Target: a lattice parameter a of 7.8330 Å for Cs2SrV4O12 (P4/mmm), within 0.0100 Å. The pressure is varied in PBEsol runs with VASP. We can run at 0, 1.5, 3 and 6 GPa only.

At 0 GPa, the first run gives 7.9011 Å. The current result is too high. This points to 1.5 GPa, because pressure usually shortens the lattice parameters, and the run at 1.5 GPa gives 7.8394 Å. The result is within tolerance, which ends the search after two runs.